# Search over pressure for a specified mean nearest-neighbour distance of Sr2ZrHfO6 (Pmm2)

For Sr2ZrHfO6 (Pmm2), the pressure is sought at which the mean nearest-neighbour distance equals 2.145 Å to within 0.001 Å. The mean nearest-neighbour distance is calculated with PBEsol using VASP. Only the settings 0, 3, 6, 9 and 12 GPa were available for the calculations.

The first run, at 0 GPa, gave 2.166 Å.

Given that pressure usually brings the atoms closer together, a value that is too high indicates on which side the next setting should lie. Accordingly, 3 GPa was chosen and gave 2.159 Å.

According to a linear estimate based on the last two runs, the target lies at about 9.0 GPa. The nearest possible setting is 9 GPa, and it gave 2.145 Å.

This result falls within the accepted tolerance around the target of 2.145 Å. No further setting was tested.

A complete record of the runs, arranged in the order in which they were performed, is given below.

| pressure (GPa) | mean nearest-neighbour distance (Å) |
|---|---|
| 0 | 2.166 |
| 3 | 2.159 |
| 9 | 2.145 |